Using PBEsol in the unnamed code, I search for the biaxial strain in the (100) plane at which the density of MnFePt6 (P4/mmm) equals 18.318 g/cm³, within 0.010 g/cm³. I can only run the calculation at the following settings: 0, +0.5, +1 and +1.5 %.

My first run is at 0 %. The result is 18.384 g/cm³. My result is too high at this point. Since stretching a crystal usually lowers its density, the next setting should be +1 %. It gives 18.245 g/cm³.

Fitting a straight line through the two latest runs, I estimate +0.47 %. At +0.5 %, the closest setting available, the value is 18.319 g/cm³. This is within the tolerance, so the search ends here.